The search seeks, among 10 crystals that contain manganese, one with a transverse speed of sound of 2.5 km/s to within 0.1 km/s, calculating each candidate in turn with PET-OMat-S in UPET. The volume per atom of each candidate, known from earlier calculations, is listed below.

| candidate | structure | volume per atom (Å³) |
|---|---|---|
| MnSe | wurtzite | 26.15 |
| ZrHf3Mn8 | P3m1 | 14.10 |
| MnNi4 | I4/mmm | 10.80 |
| MnFeNi4Pd2 | P4/mmm | 12.45 |
| Mn2HgTe3 | I-4m2 | 33.53 |
| Mn2CrSn | Heusler | 13.95 |
| MgMn6Al3As3 | P-6m2 | 14.38 |
| MnAlNiPd | P4mm | 13.45 |
| NbMnBi2 | P-3m1 | 23.92 |
| MnFe6 | C2/m | 11.30 |

Earlier results for crystals that contain manganese show that those with a larger volume per atom mostly have a lower transverse speed of sound, which guides the choice of candidates. For MnFe6, the first candidate, the transverse speed of sound comes out as 3.2 km/s. To lower the result, ZrHf3Mn8, with a larger volume per atom of 14.10 Å³, is calculated next: 2.0 km/s. From the last two results, a linear estimate gives a volume per atom of about 12.93 Å³. The closest candidate left is MnFeNi4Pd2 (12.45 Å³), which gives 3.0 km/s. The last two results, joined by a straight line, point to a volume per atom near 13.27 Å³. Among those left, MnAlNiPd at 13.45 Å³ is closest, and it gives 2.5 km/s. This crystal is therefore the one sought, and the search ends.